**Worked example: which biaxial strain in the (0001) plane yields the wanted volume per atom for Al2GaInO6 (R3)**

Our target is a volume per atom of 10.456 Å³ for Al2GaInO6 (R3), with a tolerance of 0.030 Å³. The quantity to vary is the biaxial strain in the (0001) plane. Calculations are done with PBE in VASP. The allowed settings are -1.2, 0, +1.2 and +2.4 %, and no others.

A first calculation at 0 % yields 10.128 Å³.
The value so far is too low. We know that stretching a crystal usually gives it more volume. This tells us which side to search. The next setting is +1.2 %, and it gives 10.295 Å³.
A straight line through the last two runs reaches the target at about +2.4 %. The nearest available setting is +2.4 %. It gives 10.463 Å³.
The tolerance is met. The search took three runs.